# Search over biaxial strain in its plane for a prescribed electron affinity of ZrHfSe2S2 (single layer)

Target: electron affinity of ZrHfSe2S2 (single layer) equal to 4.78 eV, tolerance 0.01 eV. Variable: biaxial strain in its plane. Method: HSE06@PBE. Program: GPAW. Structural relaxation was performed separately, with PBE. Runs are available only at the following settings: -1, 0, +1 and +2 %.

At 0 %, the calculated value is 4.86 eV.

Since the value exceeds the target and a single point gives no slope, a run at +1 % follows. Result: 4.82 eV.

The last two results, joined by a straight line, put the target near +2.0 %. The run is made at +2 %, the closest available setting, and gives 4.78 eV.

This meets the target within the tolerance, which concludes the search.

Runs, in chronological order:

```
strain (%),electron affinity (eV)
0,4.86
1,4.82
2,4.78
```